### Locating a target Young's modulus among crystals of space group Pmmm that contain boron

The question is which of 9 crystals of space group Pmmm that contain boron has a Young's modulus of 464 GPa, within 5 GPa. The Young's modulus is calculated for one candidate at a time with MACE-MPA-0 in MACE.

Each candidate's formation energy, known from earlier calculations, appears in the following table.

```
candidate  formation energy (eV/atom)
TaInB4                          0.126
NbMnB4                         −0.494
TaAlB4                         −0.346
VMoB4                          −0.523
ScCrB4                         −0.628
NbMoB4                         −0.498
VMnB4                          −0.527
ScNbB4                         −0.866
TaMoB4                         −0.481
```

Guiding the choice is a trend seen in earlier results for crystals of space group Pmmm that contain boron, where a higher formation energy mostly goes with a lower Young's modulus. First in line is NbMnB4, whose Young's modulus is 388 GPa. Too low. Next comes ScCrB4, whose formation energy is lower, at −0.628 eV/atom, and its result is 488 GPa. A straight line through the last two results puts the target at a formation energy of about −0.596 eV/atom. Of those left, VMnB4 comes nearest (−0.527 eV/atom), and it gives 467 GPa. With this result, the crystal sought has been found.